The task is to find the biaxial strain in the (100) plane that gives Ga2O3 (C2/m) a strain normal to the plane of 2.635 % within 0.200 %. Each run is a PET-OMAD-S calculation in UPET. We can run the calculations at -2, -1, +1 and +2 % and at no other setting.

The first run is at +1 % and gives -1.258 %.

So far the value is too low. The next setting follows from the fact that a crystal that is stretched in a plane usually gets thinner across it, which points to -1 %. Its result is 1.269 %.

From the last two runs, a linear estimate lands at about -2.1 %. At -2 %, the closest setting available, the result is 2.538 %.

That meets the target within the tolerance, and the search ends there.

Here are all the runs described above, in the order they were made:

| strain (%) | normal strain (%) |
|---|---|
| 1 | -1.258 |
| -1 | 1.269 |
| -2 | 2.538 |